### A target ionisation energy among films that contain antimony

The question was which of 13 films that contain antimony reaches an ionisation energy of 4.40 eV within 0.04 eV, and we answered it by calculating one candidate at a time with r2SCAN in VASP.

Earlier calculations provide the band gap for the candidates, as summarised in the table.

| candidate | crystal structure | film | band gap (eV) |
|---|---|---|---|
| InB3Sb2P2(11-20) | R3m | 3.7 Å | 1.196 |
| Ga2InSb3(010) | Imm2 | 6.7 Å | 0.172 |
| GaInSb2(100) | Pmn2_1 | 4.5 Å | 1.251 |
| InBSb2(11-20) | P3m1 | 8.1 Å | 0.376 |
| Ga2In2SbAs3(010) | Cm | 4.2 Å | 1.759 |
| BaSrCa2Sb2O(100) | I4mm | 4.8 Å | 0.964 |
| Ge2BiSbTe5(010) | Cm | 9.1 Å | 0.207 |
| SrHfSb2(11-20) | R-3m | 4.2 Å | 1.177 |
| RhSbS(001) | P2_13 | 9.0 Å | 0.277 |
| Ga3In2Sb5(100) | Imm2 | 6.7 Å | 0.393 |
| ZnSb(001) | Pbca | 12.1 Å | 0.492 |
| Al4SbAs3(010) | Cm | 4.1 Å | 2.147 |
| InAlSb2(11-20) | P3m1 | 8.9 Å | 1.293 |

The choice is guided by earlier results for films that contain antimony, in which a larger band gap mostly came with a higher ionisation energy.

For BaSrCa2Sb2O(100), the first candidate, the ionisation energy is 2.42 eV.

The value is below the target, and the next candidate therefore has a larger band gap. For Al4SbAs3(010), with 2.147 eV, the result is 5.78 eV.

The last two results, taken on a straight line, call for a band gap near 1.661 eV, and the best match remaining, Ga2In2SbAs3(010) with 1.759 eV, gives 5.34 eV.

This is too high, so we turned to a crystal with a smaller band gap: InB3Sb2P2(11-20), whose band gap is 1.196 eV, gives 5.17 eV.

Too high, so a smaller band gap was needed next. SrHfSb2(11-20), with a band gap of 1.177 eV, yields 4.41 eV.

That is close enough to the target, 4.40 eV, and the search ends with this crystal after five runs.